This search looks for the biaxial strain in the (001) plane that gives LaAlO3 (cubic perovskite) a density of 6.381 g/cm³, allowing 0.010 g/cm³. All runs are done in UPET 0.3.1 with PET-OMAD-S. The settings at which a run can be performed are -1.5, -0.75, 0, +0.75 and +1.5 %, and no intermediate values are available.

A first calculation at 0 % gives 6.504 g/cm³. +0.75 % is chosen next because the value so far is too high and stretching a crystal usually lowers its density. It gives 6.440 g/cm³.

The last two runs define a straight line that meets the target at about +1.44 %. At +1.5 %, the nearest setting available, the result is 6.380 g/cm³. This meets the target of 6.381 g/cm³ within the tolerance, and the search is complete after three runs.